Matching a required refractive index among crystals that contain oxygen

Of 15 crystals that contain oxygen, one is sought whose refractive index comes to 1.928, within 0.020. Each candidate is calculated in turn with PBEsol in the unnamed code.

Each candidate's band gap, as found in earlier calculations, appears in the table below.

| candidate | band gap (eV) |
|---|---|
| Ba2HfTiO6 (Amm2) | 2.838 |
| HfTiO4 (Cm) | 3.144 |
| ZnSnO3 (R-3) | 1.440 |
| SrBiAsO6 (P312) | 1.707 |
| CsTaO3 (cubic perovskite) | 1.815 |
| MgZn4S4O (Imm2) | 1.584 |
| Mg2SiGeO6 (C2/m) | 3.623 |
| La2GaAg3O6 (C2/m) | 2.069 |
| Sc2SiGeO7 (Cm) | 4.506 |
| Sr4TiSnO8 (C2/m) | 3.329 |
| CuScO2 (P6_3/mmc) | 2.328 |
| BaZr2PbO6 (Pmm2) | 3.364 |
| Ba3SrCaO5 (Cm) | 2.265 |
| CaMgSi2O6 (C2/c) | 5.072 |
| LuY2ScO6 (Cm) | 3.904 |

Earlier results for crystals that contain oxygen show that those with a larger band gap mostly have a lower refractive index. This guides the choice among the candidates.

The first candidate is CsTaO3, with a refractive index of 2.520. This is too high, so the next candidate has a larger band gap: CaMgSi2O6, at 5.072 eV. It gives 1.749. By a linear estimate, the target lies at a band gap of about 4.316 eV. The next candidate is Sc2SiGeO7, nearest at 4.506 eV, with a result of 1.933. This crystal meets the target of 1.928 within the tolerance and is the one that was looked for.